The target is a band gap of 3.467 eV, within 0.200 eV. There are 12 crystals that contain silicon to choose from. Candidates are calculated one by one, using HSE06@PBE in GPAW 26.7.0. The geometries were not relaxed in this step. They had been relaxed with PBEsol before.

The table below shows the known mean atomic mass of each candidate.

| candidate | structure | mean atomic mass (u) |
|---|---|---|
| Si5SnN8 | R-3m | 26.51 |
| NbSi2BiO8 | I-4m2 | 40.50 |
| Si3GeSn2 | Imm2 | 65.72 |
| HfSiGeN4 | I2_12_12_1 | 47.89 |
| SiGeS4 | I-4 | 38.16 |
| SiGe2SnO8 | P1 | 35.00 |
| SnSiO4 | I4_1md | 35.13 |
| Si6Ge7Sn | C2 | 56.83 |
| MgAg2SiTe4 | I-42m | 97.32 |
| Si3Ge3N8 | Cc | 29.59 |
| SiS2 | C2 | 30.74 |
| SiO2 | Ima2 | 20.03 |

Earlier results cover crystals that contain silicon. In them, the band gap is mostly smaller where the mean atomic mass is higher. This helps decide which candidate to try.

The first calculation is for Si3GeSn2. It gives a band gap of 0.746 eV. The value falls short. So the search moves to a lower mean atomic mass. Next is SnSiO4, with 35.13 u. It yields 4.289 eV. A linear estimate from the last two results gives a mean atomic mass of about 42.23 u. NbSi2BiO8 is nearest among those left. Its mean atomic mass is 40.50 u, and it gives 2.473 eV. The last two results define a straight line. That line meets the target at a mean atomic mass near 37.56 u. So SiGeS4 is next, at 38.16 u. It yields 3.416 eV. The search ends here. This crystal is the one sought.